Crystals of space group Immm: selection by density

The aim is to find, among 8 crystals of space group Immm, one with a density of 6.86 g/cm³ within 0.09 g/cm³. Candidates are calculated one at a time with SevenNet-l3i5 in SevenNet. Known values of the mean atomic mass for the candidates are as follows.

```
candidate      mean atomic mass (u)
Ta3CrO8                          60
Zr4HfO10                         47
HfV3O8                           38
V3CrO8                           28
Nb3CrO8                          38
ZrNb2O6                          41
Mg2ZnO3                          27
ZrHf2Si4SnO16                    39
```

Among crystals of space group Immm, a higher mean atomic mass has in earlier results mostly gone with a higher density. The search makes use of this.

The search begins with HfV3O8. Its density is calculated as 5.81 g/cm³.

Since the result is too low, Zr4HfO10 is chosen next for its higher mean atomic mass of 47 u. The result is 6.90 g/cm³.

This matches the target of 6.86 g/cm³ within the tolerance, so the search is complete.